We look among 13 crystals that contain cobalt for a density of 6.471 g/cm³ within 0.300 g/cm³, calculating one candidate after another with PBE in the unnamed code. Each candidate's mean atomic mass is known beforehand and given below.

```
candidate           structure  mean atomic mass (u)
Al2CoCu               Heusler                  44.1
Mn3Co3Pt2                P4mm                  91.5
Co2PtSi6                 Immm                  53.5
SrCoO3       cubic perovskite                  38.9
Co10AgPd3                  Pm                  72.6
Sc2Co2N3Cl3             P-6m2                  35.6
FeCo2Au4                 R-3m                 137.4
Al3CoRu2                 Pmmm                  57.0
TiCo2Pd                  P4mm                  68.0
Al5CoNi4                 P4/m                  42.9
MnCo                     R-3m                  56.9
TiCoRu3Si10               R3m                  46.1
CoPd                CsCl type                  82.7
```

Earlier results for crystals that contain cobalt show that those with a higher mean atomic mass mostly have a higher density. This guides the choice. Start with TiCoRu3Si10: 5.113 g/cm³. Too low, hence Al3CoRu2, with mean atomic mass 57.0 u, which is higher. It gives 7.288 g/cm³. A linear estimate places the target near a mean atomic mass of 52.9 u. Of the remaining candidates, Co2PtSi6 (53.5 u) is closest and yields 6.373 g/cm³. This crystal is therefore the answer, found after three runs.